At which thickness of a film with (110) faces does the mean nearest-neighbour distance of MgPd (CsCl type) reach 2.7197 Å, within 0.0006 Å? Calculations with PBE in VASP are used to answer this question. Calculations are available only at the following settings: 4.5, 6.8, 9 and 11.3 Å.

At 9 Å, the starting point, the calculation returns 2.7176 Å.

Because the value is below the target and its trend is not yet known, the next run is placed at 11.3 Å. It gives 2.7194 Å. With this result inside the tolerance, the search is complete after two runs.